## Looking through crystals that contain gallium for the right minimum direct gap

The question was which of 17 crystals that contain gallium has a minimum direct gap of 2.04 eV, within 0.20 eV. I calculated the minimum direct gap one candidate at a time with G0W0@PBEsol in VASP 6.6.1. For the geometries, I used structures relaxed with PBEsol.

The table gives the mean atomic mass, known beforehand, for each candidate.

| candidate | mean atomic mass (u) |
|---|---|
| LaAl2GaO6 (R3) | 35.9 |
| ScGaN2 (P-4m2) | 35.7 |
| AlGa2InAs4 (Pm) | 72.6 |
| ScGaN2 (P-3m1) | 35.7 |
| Ga3InP4 (P-4m2) | 56.0 |
| GaBSbP (P3m1) | 58.3 |
| Ga3AlN4 (P3m1) | 36.5 |
| Al3GaO6 (Cm) | 24.7 |
| GaAl3N4 (P-43m) | 25.8 |
| NbGaO4 (P-4m2) | 37.8 |
| AlGa2P3 (I-4m2) | 43.2 |
| ScGaO3 (P6_3/mmc) | 32.5 |
| ScAlGaN3 (P3m1) | 30.6 |
| GaCuO2 (P6_3/mmc) | 41.3 |
| AlGaB2N4 (Amm2) | 21.8 |
| AlGaIn2O6 (P-6m2) | 42.2 |
| Ga2AsP (R3m) | 61.3 |

The guide here was a trend from earlier results for crystals that contain gallium, in which a higher mean atomic mass mostly comes with a smaller minimum direct gap.

1. I started with GaAl3N4, which gave 4.81 eV.
2. Too high, so I picked Ga3InP4, whose mean atomic mass of 56.0 u is higher. Its result was 1.96 eV.

That matches the target of 2.04 eV, so the search among the crystals ended here after two runs.